# Search among crystals that contain aluminium for a target band gap

Runs with PBE+U in Quantum ESPRESSO 7.5 are used to find a crystal with a band gap of 1.021 eV, within 0.060 eV. There are 9 crystals that contain aluminium to choose from, and they are calculated one at a time. The structures used here come from an earlier relaxation with PBE. Each candidate appears below with its known mean atomic mass.

```
candidate       structure  mean atomic mass (u)
AlGaCu2Se4          P-3m1                    67
AlGa2In3Cu6O12      P-31m                    45
AlGaCu2S4           P-3m1                    44
AlInCu2O4            C2/m                    42
ScAlCu2O4            C2/m                    33
AlGaCu2O4           P-3m1                    36
AlGaCu2O4            C2/m                    36
MgZnAl4O8           F-43m                    23
Al2GaIn3Cu6O12      P-31m                    43
```

The choice of candidates is guided by earlier results. For crystals that contain aluminium, those with a higher mean atomic mass mostly have a smaller band gap. AlGa2In3Cu6O12 is calculated first. It gives 0.843 eV. The value is below the target. The next candidate should have a lower mean atomic mass. Al2GaIn3Cu6O12 has 43 u, and it gives 0.960 eV. This is below the target. The next crystal is AlInCu2O4 (C2/m), whose mean atomic mass of 42 u is lower. It gives 1.174 eV. The search ends without a match. The results so far place the wanted mean atomic mass between 42 u and 43 u. None of the untried candidates has a mean atomic mass in that range. The closest result is that of Al2GaIn3Cu6O12, at 0.960 eV. The search used three runs in total.